I ask which of 11 crystals that contain indium has an elastic constant C13 of 32 GPa, within 4 GPa, and calculate the elastic constant C13 for one candidate at a time with SevenNet-0 in SevenNet.

The following table collects the mean nearest-neighbour distances of the candidates, taken from earlier calculations.

```
candidate    structure  mean nearest-neighbour distance (Å)
Al2GaInO6          R32                               1.9469
AlInCu2O4         R-3m                               1.9190
ScInN2          P4/nmm                               2.2645
YScAl2In2N6       P3m1                               2.2276
AlIn2Sb2As        P3m1                               2.7041
In5Sb2P3         I-4m2                               2.6589
In2CdSnO6        P-6m2                               2.0956
Sc4InN5           R-3m                               2.2611
YInCd2O5      P6_3/mmc                               2.2017
GaInCu2O4        P-3m1                               1.9231
CaInAsSe           R3m                               2.7402
```

In earlier results for crystals that contain indium, crystals with a larger mean nearest-neighbour distance mostly had a lower elastic constant C13. I rely on this when picking the next candidate. I start with GaInCu2O4 and obtain 108 GPa. The value exceeds the target. Next comes In5Sb2P3, with a larger mean nearest-neighbour distance of 2.6589 Å, and it gives 34 GPa. This is the crystal I was looking for.